## Selecting among crystals that contain germanium by density of states near the Fermi level

We look for a crystal with a density of states near the Fermi level of 0.260 states/eV per atom, within 0.010 states/eV per atom, among 9 crystals that contain germanium. Candidates are calculated one at a time with r2SCAN+rVV10, using the unnamed code. The crystal structures had been relaxed with rVV10 before these calculations were run. Below is a table of the candidates and their known mean atomic mass.

| candidate | structure | mean atomic mass (u) |
|---|---|---|
| Ge2Sn3 | R-3m | 100.28 |
| GeSn2C2 | R3m | 66.81 |
| GePb2C2 | R3m | 102.21 |
| CuGeO2 | P4/nmm | 42.04 |
| In3Ge2 | R-3m | 97.94 |
| CuGeSe2 | P4mm | 73.53 |
| Ga3Ge2 | R-3m | 70.89 |
| Si3Ge2 | R-3m | 45.90 |
| Si2GeC2 | R3m | 30.56 |

Since earlier results for crystals that contain germanium mostly pair a higher mean atomic mass with a higher density of states near the Fermi level, the mean atomic mass of each candidate serves as a guide to its density of states near the Fermi level.

First, Si3Ge2 is calculated, giving 0.405 states/eV per atom.

The result is above the target. We therefore move to a crystal with a lower mean atomic mass, namely Si2GeC2 (30.56 u), which gives 0.173 states/eV per atom.

A straight line through the last two results puts the target at a mean atomic mass of about 36.31 u. Of the candidates left, CuGeO2 comes nearest, at 42.04 u, and it gives 0.257 states/eV per atom.

With this result, the search for a crystal near 0.260 states/eV per atom is complete.